Finding the pressure that gives YMgScO4 (Aem2) the wanted lattice parameter a

At which pressure does the lattice parameter a of YMgScO4 (Aem2) reach 5.4030 Å, within 0.0070 Å? We answer this with calculations using PBE in the unnamed code. We can only run the calculations at the following settings: 0, 3, 6 and 12 GPa. Values in between are not available.

At 0 GPa, the first calculation gives 5.4581 Å. The current result is too high. We can use what we know, namely that pressure usually shortens the lattice parameters, to pick 3 GPa as the next setting. It gives 5.4401 Å. If we draw a straight line through the last two results, it hits the target at about 9.2 GPa. We run the nearest available setting, 12 GPa, and get 5.3873 Å. Since the results at 3 GPa and 12 GPa are on either side of the target, we pick 6 GPa, between the two. This gives 5.4223 Å. The settings 6 GPa and 12 GPa are neighbours, and the target of 5.4030 Å lies between their results, but neither result is within the tolerance. The closest is 12 GPa, with 5.3873 Å. A straight line between the two results reaches the target at about 9.3 GPa.